Looking through crystals that contain tin to match a required band gap

I wanted to find out which of 12 crystals that contain tin had a band gap of 1.1 eV, within 0.1 eV. The candidates were calculated one at a time with HSE06@PBE in GPAW. For the geometry, structures that had previously been relaxed with PBE+D3(BJ) were used.

The following table lists the candidates with their mean atomic mass, which did not need to be calculated.

| candidate | mean atomic mass (u) |
|---|---|
| SnTeSeO8 (P3m1) | 41.2 |
| ZrHfSn2S8 (P3m1) | 63.6 |
| CdSnS2 (Cm) | 73.8 |
| SnS2 (I-42d) | 60.9 |
| Sn2SeS3 (Pmc2_1) | 68.8 |
| ZrSnSe3S (Cm) | 79.8 |
| HfSn3Se4S4 (Pm) | 81.6 |
| PtSn2S6 (P-3m1) | 69.4 |
| SnSeS (Pm) | 76.6 |
| SnBr4 (I4/mmm) | 87.7 |
| Sn2I3Br (P3m1) | 116.3 |
| SnCl4 (I4/mmm) | 52.1 |

Earlier results for crystals that contain tin showed that those with a higher mean atomic mass mostly had a smaller band gap, and this was used to guide the choice of candidates. I started with ZrHfSn2S8, which gave 1.9 eV. The value was too high. The next candidate therefore had a higher mean atomic mass: SnBr4, with 87.7 u, which gave 1.1 eV. Since this was close enough to 1.1 eV, this crystal was the one looked for and the search ended after two runs.